We search 8 crystals of space group Pm that contain nitrogen for a band gap of 2.251 eV, with a tolerance of 0.070 eV. Candidates are calculated one by one using PW91 in ABINIT. These calculations start from structures relaxed with PBE.

The mean atomic mass of every candidate is already known and is listed below.

| candidate | mean atomic mass (u) |
|---|---|
| HfSiGeSn3N8 | 53.4 |
| Y3Sc4GaN8 | 39.3 |
| Hf2GeSn3N8 | 64.1 |
| Si2GeSn3N8 | 42.6 |
| Sc2AlGaIn2N6 | 41.7 |
| GaAlN2 | 31.2 |
| Y3Sc4InN8 | 42.1 |
| Ga3AlN4 | 36.5 |

Earlier results for crystals of space group Pm that contain nitrogen suggest a rule. Those with a higher mean atomic mass mostly show a smaller band gap, and this steers the choice.

The search begins with Sc2AlGaIn2N6, which gives 1.589 eV. The result falls short of the target. We pick a crystal with a lower mean atomic mass, GaAlN2 at 31.2 u, and obtain 2.783 eV. Drawing a straight line through the last two results gives a mean atomic mass of about 35.9 u for the target. Next, then, is Ga3AlN4 (36.5 u), with 2.241 eV. The result matches the target of 2.251 eV, so this is the crystal sought. The search ends after three runs.